# A target minimum direct gap sought within crystals of space group Cm

The question addressed here is which of 10 crystals of space group Cm reaches a minimum direct gap of 1.551 eV, with a tolerance of 0.050 eV. It is answered by calculating the minimum direct gap with PBE in GPAW, candidate by candidate. Relaxation of the crystal structures had been carried out beforehand with LDA. For all candidates, the mean atomic mass is available in advance, as shown below.

| candidate | mean atomic mass (u) |
|---|---|
| Ga3AlAs4 | 66.98 |
| Al2GaInSe6 | 71.23 |
| AlGa3P4 | 45.01 |
| Cd6Te3SeS2 | 100.03 |
| Si7Ge3 | 41.45 |
| GaB2AsN2 | 32.38 |
| AlB5N6 | 13.76 |
| Al2Ga3P5 | 41.80 |
| Mg2Zn3O5 | 32.47 |
| ScGaN2 | 35.67 |

In earlier results for crystals of space group Cm, those with a higher mean atomic mass have, for the most part, a smaller minimum direct gap. The selection of candidates takes this into account. The initial calculation, for Ga3AlAs4, returns 0.858 eV. With the value too low, Al2Ga3P5 is chosen next for its lower mean atomic mass of 41.80 u. The calculation returns 2.019 eV. A linear estimate from the two most recent results places the target near a mean atomic mass of 51.95 u. The closest remaining candidate is AlGa3P4 (45.01 u), which yields 1.586 eV. This lies within the tolerance around the target of 1.551 eV, so this crystal is the one sought. The search required three runs.